## Matching a target electron affinity within a set of films with (11-20) faces

The task is to pick out, from 8 films with (11-20) faces, one that has an electron affinity of 4.2 eV within 0.1 eV. We calculate the electron affinity for a single candidate at a time with HSEsol, run in VASP 6.6.1. The structures used here were not relaxed with the same method but had been relaxed beforehand with PBEsol. Earlier calculations have already provided the band gap for every candidate, as shown in the table below.

```
candidate        crystal structure   film  band gap (eV)
MgZnNF(11-20)                P-6m2  5.3 Å          2.433
LuCuIN(11-20)                 P3m1  3.7 Å          2.792
GaInAs2(11-20)                 R3m  8.3 Å          1.662
Ga3SbAs2(11-20)               P3m1  6.2 Å          0.660
Hg2SeS(11-20)                 P3m1  4.3 Å          2.286
AlInSbAs(11-20)                R3m  6.5 Å          0.718
AlIn2P2N(11-20)               P3m1  7.7 Å          1.603
Pb2TeS(11-20)                 R-3m  4.4 Å          2.109
```

To choose among the candidates, we rely on earlier results for films with (11-20) faces. In those, a larger band gap has mostly been accompanied by a smaller electron affinity.

Our first choice is Pb2TeS(11-20). Its electron affinity turns out to be 3.2 eV.

Since the result is too low, the next candidate should have a smaller band gap. AlIn2P2N(11-20), at 1.603 eV, gives 4.2 eV.

Since this result falls within the tolerance, we have found the crystal that matches 4.2 eV, after two runs.